The aim is to find, among 10 silver-doped crystals, one with a change in volume per atom of -1.495 %, within 0.100 %. Candidates are calculated one by one with r2SCAN in VASP 6.6.1. The distance to the site's neighbours of each candidate is known from previous calculations:

| candidate | crystal structure | defect | mean distance to neighbours (Å) |
|---|---|---|---|
| CdCu2SnTe4 | I-42m | Ag-doped, cell of 32 atoms | 2.754 |
| SiO2 | P4_2/mnm | Ag-doped, cell of 24 atoms | 1.986 |
| SiC | P6_3mc | Ag-doped, cell of 32 atoms | 2.136 |
| MgAl2C2 | P-3m1 | Ag-doped, cell of 45 atoms | 2.685 |
| Li5Tl2 | R-3m | Ag-doped, cell of 28 atoms | 3.039 |
| Zr2Ir | I4/mcm | Ag-doped, cell of 24 atoms | 2.875 |
| BaPd2 | cubic Laves | Ag-doped, cell of 24 atoms | 2.837 |
| GeSnO4 | P-42_1m | Ag-doped, cell of 24 atoms | 2.070 |
| SrAuSi3 | I4mm | Ag-doped, cell of 25 atoms | 2.559 |
| Ru2B3 | P6_3/mmc | Ag-doped, cell of 40 atoms | 2.280 |

In earlier results for silver-doped crystals, the change in volume per atom is mostly smaller when the distance to the site's neighbours is larger. This is used to choose the next candidate.

The first candidate is Ag-doped BaPd2, with a calculated change in volume per atom of 0.897 %.

This is too high, so the next candidate has a larger distance to the site's neighbours: Ag-doped Li5Tl2, with 3.039 Å. It gives -1.548 %.

This crystal meets the criterion, so no further candidates are checked.